Search for a target minimum direct gap among crystals of three elements

The search covers 10 crystals of three elements, with the goal of a minimum direct gap of 4.5 eV to within 0.2 eV. Candidates are calculated one by one with PBE0 as implemented in VASP. The atomic positions and cell shapes were optimized in advance with another method, PBEsol. Each candidate's mean atomic mass is known beforehand and appears in the following table.

| candidate | mean atomic mass (u) |
|---|---|
| PbTiO3 (I4/m) | 60.61 |
| LaAlO3 (cubic perovskite) | 42.78 |
| LuNiBi (half-Heusler) | 147.55 |
| ZrTiO4 (P-4m2) | 33.85 |
| SnSiO4 (Pmmm) | 35.13 |
| YAlO3 (P6_3/mmc) | 32.78 |
| Cs2NiF6 (Fm-3m) | 48.72 |
| SrTiO3 (R3m) | 36.70 |
| ScAlN2 (P-4m2) | 24.99 |
| Ge2TeSe (R3m) | 87.96 |

Earlier results for crystals of three elements indicate that the mean atomic mass and the minimum direct gap mostly move in opposite directions. Candidates with a higher mean atomic mass are therefore expected to have a smaller minimum direct gap.

Starting with ScAlN2, the search obtains a minimum direct gap of 5.0 eV. Because the last result is too high, the search moves to a crystal with a higher mean atomic mass, namely SrTiO3 (36.70 u). The result is 4.5 eV. This is close enough to the target of 4.5 eV, and the search among the crystals ends here.